At which pressure does the density of AlIn7As6P2 (Pm) reach 5.32 g/cm³, within 0.02 g/cm³? To answer this, calculations with PET-OMat-S in UPET are run at several settings. A run is possible at each of 0, 2, 4 and 6 GPa, and these are the only settings we can use.

Starting at 0 GPa, we obtain 4.98 g/cm³. The result up to this point is too low. It is known that pressure raises the density, so the setting has to be shifted accordingly, and with 2 GPa the calculation gives 5.16 g/cm³.

Drawing a straight line through the two latest results, we expect the target near 3.8 GPa. We therefore run at 4 GPa, the closest setting available, and obtain 5.31 g/cm³. Since this is within the tolerance, no further runs are needed, and the search ends after three runs.